How the thickness of a film with (110) faces was adjusted to set the surface energy of TiN (rock salt)

Our goal was a surface energy of 3.13 J/m², within 0.01 J/m², for TiN (rock salt). The question was which thickness of a film with (110) faces gave this, and we found out by calculation with PBEsol in GPAW. We could only run calculations at 4.5, 5.9, 7.4 and 8.9 Å, so we limited the search to these settings.

At 5.9 Å, the first calculation gave 3.05 J/m². The result was too low. With only one point we could not know which way to go, so a second run at 4.5 Å followed. It gave 3.13 J/m². Since this was close enough to the target of 3.13 J/m², no further runs were needed.